There are 11 crystals that contain lanthanum to choose from. The aim is a maximum zone-centre phonon frequency without LO shift of 245 cm⁻¹, within 20 cm⁻¹. Candidates are calculated one after the other with PET-OMat-S in UPET 0.3.1.

The table below gives the bulk modulus of each candidate, taken from earlier calculations.

```
candidate,bulk modulus (GPa)
KLaHf2O6 (Pmm2),145
La6AlSb (P4/mmm),41
La2ZnAu (P4/mmm),51
RbKLa2Te4 (C2/m),24
LaFe5 (P6/mmm),91
LaAlFe2O6 (R3),155
LaNi2PbS6 (Fm-3m),86
CsLaSn2S6 (P4/mmm),54
LaMnBiAs (I4/mmm),60
La3In (Cu3Au type),37
LaMo2B2 (I4/mmm),98
```

We draw on earlier results for crystals that contain lanthanum. In these, a higher bulk modulus usually comes with a higher maximum zone-centre phonon frequency without LO shift. The search is guided accordingly.

A first calculation, for La2ZnAu, gives a maximum zone-centre phonon frequency without LO shift of 108 cm⁻¹. The result lies below the target. We therefore turn to a crystal with a higher bulk modulus: LaNi2PbS6, at 86 GPa. Its value is 369 cm⁻¹. A straight line through the two latest results suggests a bulk modulus of about 69 GPa. Since LaMnBiAs lies nearest, at 60 GPa, it is calculated next. The value is 187 cm⁻¹. This search closes without a result after three runs. Its guiding rule and the values found so far point to a bulk modulus above 60 GPa and below 86 GPa. No candidate left untried lies in that window. The best approach was 187 cm⁻¹, for LaMnBiAs.